## Solution: the strain along [001] under uniaxial stress needed for a given transverse strain of TiVCN (P4/mmm)

We look for the strain along [001] under uniaxial stress that brings the transverse strain of TiVCN (P4/mmm) to -0.208 %, allowing a deviation of 0.040 %. Each run uses PET-OMAD-S in UPET 0.3.1. Keep in mind that the crystal can be computed at -2, -1, +1 and +2 % only.

We start at -1 %. The result is 0.178 %. It is known that a crystal that is stretched in one direction usually shrinks across it. Since the value so far is too high, this points the search toward +2 %, and that setting gives -0.366 %. A linear estimate based on the last two runs gives about +1.1 %. Running at the nearest setting, +1 %, yields -0.185 %. This is within the tolerance of the target, so the search ends here.